We sought the biaxial strain in the (010) plane at which the in-plane stress of Be3HgSe2S2 (Pmm2) reaches -3.251 GPa within 0.300 GPa, using PET-OMAD-S calculations in UPET 0.3.1. Calculations are available only at the following settings: -2, -1, +1 and +2 %.

At +1 %, the calculation gives 1.526 GPa.

Because more stretching needs more tensile stress, a value that is too high indicates on which side the target lies. The next run was therefore made at -1 % and yielded -1.554 GPa.

A straight line through the last two runs reaches the target at about -2.1 %. The nearest available setting, -2 %, gives -3.162 GPa.

The tolerance is thus satisfied, and the search terminates after three runs.